The question here is which of 10 crystals of space group P4/mmm has a maximum instantaneous d-shell moment of 3.2 μB, within 0.1 μB. The maximum instantaneous d-shell moment is calculated one candidate at a time with PBEsol+DMFT in w2dynamics. For the relaxation of the crystal structures, r2SCAN was used, a different method from the one behind these values. The calculations assume a paramagnet at 600 K.

The maximum lasting d-shell moment of each candidate is already known from earlier calculations and is listed in the table below.

\begin{tabular}{lr}
\hline
candidate & max. lasting moment of a d shell (μB) \\
\hline
Al5Fe3 & 0.3 \\
FeNi2Pt & 2.7 \\
Ca2TaFeO6 & 4.6 \\
AlGaCo2 & 0.2 \\
Al4CoNi & 0.2 \\
TiCrN2 & 2.5 \\
Al3Co2Ag & 0.2 \\
VAg3 & 2.8 \\
NbIr & 0.1 \\
GaRh5P & 0.1 \\
\hline
\end{tabular}

For crystals of space group P4/mmm, previous calculations suggest that a larger maximum lasting d-shell moment usually goes together with a larger maximum instantaneous d-shell moment. The search made use of this trend.

The first calculation is for Ca2TaFeO6 and gives 4.6 μB. The result lies above the target, so TiCrN2 is tried next, as its maximum lasting d-shell moment is smaller (2.5 μB). It gives 2.8 μB. A straight line through the two latest results points to a maximum lasting d-shell moment near 3.0 μB. The remaining candidate closest to this is VAg3 (2.8 μB). The calculation yields 3.2 μB. This result is close enough to the target of 3.2 μB, so the search ends with this crystal after three runs.